Target: a band gap of 2.408 eV for Zn5Te4Se (Cm), within 0.009 eV. The setting varied is strain along [001] under uniaxial stress, and each run is carried out with TASK in VASP. The geometries used here were obtained from an earlier relaxation with r2SCAN. No intermediate settings are available, as runs are limited to 0, +1, +2 and +3 %.

Starting at 0 % gives a value of 2.461 eV. The first run used a setting at the end of the available range, and its result was too high. Only settings on one side therefore remain, and the next to try is +2 %, which gives 2.341 eV.

A linear estimate from the last two results puts the target at roughly +0.9 %, so the next run is at +1 %. It gives 2.402 eV. That is within the tolerance of the target value, and no further runs are needed.